Task: find the biaxial strain in the (001) plane at which the Fermi velocity of TiN (rock salt) reaches 7.54 ×10⁵ m/s, within 0.01 ×10⁵ m/s. Calculations with LDA in SIESTA 5.4.2 answer this. The available settings are -0.75, 0, +0.75 and +1.5 %, and nothing in between can be run.

A first calculation at +0.75 % returns 7.34 ×10⁵ m/s.

Too low so far. With a single point the direction is unknown, so -0.75 % is tried next, giving 7.54 ×10⁵ m/s. Close enough to 7.54 ×10⁵ m/s. The search stops after two runs.